It was to be found which of 12 crystals that contain sulfur reaches a density of 3.379 g/cm³, within 0.200 g/cm³. For this, the candidates were calculated one at a time with SevenNet-0, using SevenNet.

Below, each candidate is given with its mean atomic mass, which was known in advance.

```
candidate   structure  mean atomic mass (u)
CdPbS2         I4/mcm                    96
Sb2TeS2        I4/mmm                    87
AlGaTeSeS          Cc                    67
HfTiSO           P3m1                    69
VIn2CS          P-6m2                    65
K2TaVS6        P4/mmm                    50
MgZn2S3          Pmm2                    42
MgPb4Se2S3         Cm                   111
Mg2SeS           P3m1                    40
Mg2SeS             Cm                    40
HfTi2VS8         Pmmm                    48
Cd4Se3S            Pm                    90
```

The candidates were chosen with the help of earlier results for crystals that contain sulfur, in which a higher mean atomic mass mostly goes together with a higher density. A value of 3.834 g/cm³ was obtained for K2TaVS6, the first candidate. The result exceeded the target, and Mg2SeS (P3m1), whose mean atomic mass was 40 u, was chosen for its lower mean atomic mass. It gave 2.650 g/cm³. A straight line through the last two results puts the target at a mean atomic mass of about 46 u. Of the candidates left, HfTi2VS8 comes nearest (48 u), and it gave 3.983 g/cm³. From a straight line through the last two results, a mean atomic mass of about 44 u would be needed. MgZn2S3, with 42 u, is the closest of those left and gave 3.283 g/cm³. The target of 3.379 g/cm³ is met within the tolerance, so this crystal is the one that was sought.